Screening crystals of space group R-3m for a target mean nearest-neighbour distance

Among 12 crystals of space group R-3m, we look for a mean nearest-neighbour distance of 2.8771 Å, to within 0.0400 Å, running SevenNet-l3i5 in SevenNet for one candidate after another.

Listed below: the known mean atomic mass of all candidates.

```json
[
  {"candidate": "Cs4NbAlBr12", "mean atomic mass (u)": 89.5},
  {"candidate": "MgO", "mean atomic mass (u)": 20.2},
  {"candidate": "K2Pb3Bi", "mean atomic mass (u)": 151.5},
  {"candidate": "Mg3Zn4CdO8", "mean atomic mass (u)": 35.9},
  {"candidate": "SrZnO2", "mean atomic mass (u)": 46.2},
  {"candidate": "Sn2Te3Se", "mean atomic mass (u)": 116.5},
  {"candidate": "GeSnS2", "mean atomic mass (u)": 63.9},
  {"candidate": "BP", "mean atomic mass (u)": 20.9},
  {"candidate": "SiGeO4", "mean atomic mass (u)": 27.5},
  {"candidate": "AgSnBi", "mean atomic mass (u)": 145.2},
  {"candidate": "Y6AlGaC2", "mean atomic mass (u)": 65.4},
  {"candidate": "Hf2Cr3CN4", "mean atomic mass (u)": 58.1}
]
```

Earlier results for crystals of space group R-3m show that those with a higher mean atomic mass mostly have a larger mean nearest-neighbour distance. This guides the choice. For SrZnO2, the first candidate, the mean nearest-neighbour distance is 1.9687 Å. Since the result falls short of the target, Sn2Te3Se follows, with a higher mean atomic mass of 116.5 u, and yields 2.8943 Å. The search ends here, after two runs: this crystal meets the target, 2.8771 Å.